**Matching a required Debye temperature among crystals that contain copper**

The task is to find, among 11 crystals that contain copper, one with a Debye temperature of 287 K within 10 K. Candidates are calculated one by one with PET-OMat-S in UPET 0.3.1.

The mean nearest-neighbour distance of each candidate is known from earlier calculations and is listed below.

```
candidate        structure  mean nearest-neighbour distance (Å)
AlNiCu                Pmmm                               2.4059
CuAg3           Cu3Au type                               2.8504
AlCu3Pt4            I4/mmm                               2.6357
Cu3Ag3Sn2           P2_1/m                               2.6919
NbCuRhRu              P4mm                               2.6449
Cu6Pt                 R-3m                               2.5507
LaCu3Sn2            P6/mmm                               2.7821
AlCo2Cu             P4/mmm                               2.4573
CdCo6Cu2Si3           Cmmm                               2.3859
LaNi2Cu3              Cmmm                               2.5492
Cd2CuAg3Sn2Se8          C2                               2.5711
```

The search is guided by a trend seen in earlier results for crystals that contain copper: where the mean nearest-neighbour distance is larger, the Debye temperature is mostly lower.

The search starts with CuAg3, which gives 212 K.

This is too low, so the next candidate has a smaller mean nearest-neighbour distance: LaCu3Sn2, at 2.7821 Å. It gives 226 K.

A straight line through the two latest results gives about 2.4845 Å for the mean nearest-neighbour distance. The nearest candidate left, AlCo2Cu at 2.4573 Å, gives 460 K.

A linear estimate from the last two results points to a mean nearest-neighbour distance of about 2.6974 Å. The closest remaining candidate is Cu3Ag3Sn2, at 2.6919 Å, which gives 202 K.

A straight line through the last two results puts the target at a mean nearest-neighbour distance of about 2.6146 Å. Of the crystals left, AlCu3Pt4 comes nearest (2.6357 Å) and gives 284 K.

This is the crystal that was looked for, and the search stops here.